There are 13 crystals of space group Cmmm to choose from. We want a maximum zone-centre phonon frequency without LO shift of 722.4 cm⁻¹, with a tolerance of 20.0 cm⁻¹. The unnamed code computes one candidate at a time with PBEsol.

The volumes per atom below are taken from earlier calculations, one per candidate.

```
candidate  volume per atom (Å³)
Ba2Cu3O5                   14.6
LiNb2O5                    12.0
VW3                        15.0
RbKAl2F8                   13.5
NbW5                       15.9
ZnAu3                      16.4
ZrHf3N4                    11.5
HfSiSn2O8                  11.1
TaMoO4                     11.3
RhIrO4                     10.4
Al3PtRu2                   13.4
CoMoSi4                    12.7
TaNb                       17.6
```

Among crystals of space group Cmmm, a larger volume per atom mostly goes with a lower maximum zone-centre phonon frequency without LO shift. Earlier results show this. We use it to pick the next candidate.

The first candidate is RbKAl2F8. Its maximum zone-centre phonon frequency without LO shift comes out as 652.9 cm⁻¹.

Too low. The next candidate needs a smaller volume per atom. We take Al3PtRu2, at 13.4 Å³. The result is 352.6 cm⁻¹.

Al3PtRu2 did not behave as expected. Its value moved away from the target. The volume per atom alone does not decide the result. We continue. Being below the target, this calls for a smaller volume per atom. RhIrO4, at 10.4 Å³, gives 751.0 cm⁻¹.

A straight line through the last two results puts the target at a volume per atom of about 10.6 Å³. Among those left, HfSiSn2O8 comes nearest, at 11.1 Å³. It gives 795.5 cm⁻¹.

The value for HfSiSn2O8 moved further from the target. The tendency with volume per atom does not hold here. The search proceeds. To bring the value down, the search moved to a larger volume per atom: LiNb2O5, with 12.0 Å³, gave 729.5 cm⁻¹.

This crystal fits. The search is complete after five runs.